**Searching crystals that contain cadmium for a crystal of given bulk modulus**

I looked for a crystal among 11 crystals that contain cadmium whose bulk modulus is 52.6 GPa to within 4.0 GPa, computing one at a time with MACE-MPA-0 in MACE. Earlier calculations give the mean nearest-neighbour distance of each candidate:

| candidate | structure | mean nearest-neighbour distance (Å) |
|---|---|---|
| CaZn10Cd | P6/mmm | 2.699 |
| CdHg4TeS4 | R3m | 2.623 |
| HoGa3Cd2Co | P-4m2 | 2.712 |
| La2CdSiO6 | R-3 | 1.981 |
| CdIrO3 | Cmcm | 2.089 |
| Mg3ZnCd4O8 | P1 | 2.051 |
| MgCd4Te5 | Imm2 | 2.856 |
| Ti3Cd2O8 | R-3m | 2.002 |
| MgCdS2 | I-42d | 2.493 |
| BeCd4Se5 | I-4 | 2.472 |
| CaZn2CdO4 | P3m1 | 2.086 |

Among crystals that contain cadmium, those with a larger mean nearest-neighbour distance have mostly had a lower bulk modulus in earlier results. That guides which candidate to try. The first candidate is Ti3Cd2O8, with a bulk modulus of 134.8 GPa. Since the value is too high, the next candidate is CdHg4TeS4, whose mean nearest-neighbour distance is larger (2.623 Å). Result: 43.2 GPa. Linear estimate: the target sits at a mean nearest-neighbour distance near 2.559 Å. Of the remaining candidates, MgCdS2 (2.493 Å) is closest, giving 53.1 GPa. So this one matches 52.6 GPa, and the search ends here.